This search looks for the pressure that gives AlAs (zinc blende) a band gap of 1.302 eV, allowing 0.004 eV. All runs are done in FLEUR MaX-R8.1 with PBEsol. Before these calculations, all structures had been relaxed with PBE. The available settings are restricted to 0, 1, 2 and 4 GPa.

The search starts at 0 GPa, which gives 1.392 eV. Because the starting setting lies at the edge of the range and its result is too high, the remaining settings all lie on one side. Of these, 2 GPa is run next and yields 1.346 eV. Fitting a straight line to the last two results puts the target near 3.9 GPa. The run is made at 4 GPa, the nearest available setting, and gives 1.303 eV. The value is within the tolerance. The search ends.